The aim is to find which of 12 crystals of three elements has a minimum direct gap of 0.6 eV, within 0.1 eV. The minimum direct gap is calculated for one candidate at a time, with revPBE in GPAW.

The formation energy of each candidate is known from earlier calculations. The following table lists these values.

```json
[
  {"candidate": "Si5Ge6Sn (P-4m2)", "formation energy (eV/atom)": 0.063},
  {"candidate": "AlIn3N4 (Cm)", "formation energy (eV/atom)": -0.073},
  {"candidate": "PbTiO3 (P4mm)", "formation energy (eV/atom)": -2.163},
  {"candidate": "CsPbI3 (cubic perovskite)", "formation energy (eV/atom)": -1.077},
  {"candidate": "Ga2AsP (R3m)", "formation energy (eV/atom)": -0.380},
  {"candidate": "SiGeO4 (Cmmm)", "formation energy (eV/atom)": -1.847},
  {"candidate": "MgZnO2 (R3m)", "formation energy (eV/atom)": -1.885},
  {"candidate": "LiInTe2 (P-4m2)", "formation energy (eV/atom)": -0.655},
  {"candidate": "B2SbAs (P3m1)", "formation energy (eV/atom)": 0.236},
  {"candidate": "TiGeO4 (P-4m2)", "formation energy (eV/atom)": -1.961},
  {"candidate": "AlInO3 (R-3c)", "formation energy (eV/atom)": -1.985},
  {"candidate": "ScAuF4 (R-3m)", "formation energy (eV/atom)": -2.470}
]
```

Within crystals of three elements, earlier results show a trend. Those whose formation energy is higher mostly have a minimum direct gap that is smaller. This trend guides which candidate is taken next. The first calculation is for MgZnO2. It yields a minimum direct gap of 1.6 eV. The result is above the target. The next candidate, LiInTe2, has a higher formation energy of −0.655 eV/atom and gives 0.9 eV. A straight line through the last two results puts the target at a formation energy of about −0.128 eV/atom. Of the crystals left, AlIn3N4 comes nearest (−0.073 eV/atom) and gives 0.3 eV. A straight line through the last two points indicates a formation energy of about −0.364 eV/atom, and Ga2AsP, whose formation energy of −0.380 eV/atom is the nearest among the rest, returns 0.6 eV. This crystal is therefore the one that was sought.